Finding the pressure that gives Ti2TaSnSe8 (P2/m) the wanted lattice parameter c

At which pressure does Ti2TaSnSe8 (P2/m) have a lattice parameter c of 11.830 Å? We accept a deviation of 0.030 Å. The calculations use r2SCAN+D3(BJ) in VASP 6.6.1. The available settings are 0, 1, 2 and 4 GPa. No other values can be used.

The first run is at 0 GPa. It gives 12.145 Å.

The current value is too high. Because pressure usually shortens the lattice parameters, the next setting is 2 GPa. This run gives 11.752 Å.

Between 0 GPa and 2 GPa the target must be crossed. So the next run is at 1 GPa. This gives 11.918 Å.

The closest result is 11.752 Å, from 2 GPa. It is still outside the tolerance. The target 11.830 Å lies between the results for the neighbours 1 GPa and 2 GPa. A straight line between these results crosses the target at about 1.5 GPa.

The table below lists all runs in the order in which they were made.

| pressure (GPa) | c (Å) |
|---|---|
| 0 | 12.145 |
| 2 | 11.752 |
| 1 | 11.918 |